The aim is to find which of 10 crystals that contain palladium has a bulk modulus of 170.62 GPa, within 4.00 GPa. The bulk modulus is calculated for one candidate at a time, with SevenNet-l3i5 in SevenNet.

The candidates are listed below together with their formation energy. Each value is taken from earlier calculations.

| candidate | structure | formation energy (eV/atom) |
|---|---|---|
| Cu2PdPt | C2/m | -0.12 |
| NiPdSi2 | Pmn2_1 | -0.49 |
| Ni2CuPdSn4 | P2/m | -0.26 |
| Ni2PdPt | C2/m | 0.01 |
| GaAuPdSn | P3m1 | -0.35 |
| CuPd2Ge | Heusler | -0.35 |
| FeNiPdPt | Pmmm | -0.14 |
| Ni5Pd2Pt | P4/mmm | 0.00 |
| Pd2PtRuSi4 | Pm | -0.61 |
| NiPdPt2Ge4 | Pm | -0.45 |

Within crystals that contain palladium, earlier results show a trend. Those whose formation energy is higher mostly have a bulk modulus that is higher. This trend guides which candidate is taken next.

Beginning with Ni5Pd2Pt, the calculated bulk modulus is 186.13 GPa.

Since the result lies above the target, a crystal with a lower formation energy is taken next: Cu2PdPt, at -0.12 eV/atom, which gives 177.83 GPa.

A straight line through the last two points indicates a formation energy of about -0.22 eV/atom, and Ni2CuPdSn4, whose formation energy of -0.26 eV/atom is the nearest among the rest, returns 96.46 GPa.

A straight line through the last two results puts the target at a formation energy of about -0.13 eV/atom. Of the crystals left, FeNiPdPt comes nearest (-0.14 eV/atom) and gives 171.72 GPa.

This crystal is therefore the one that was sought.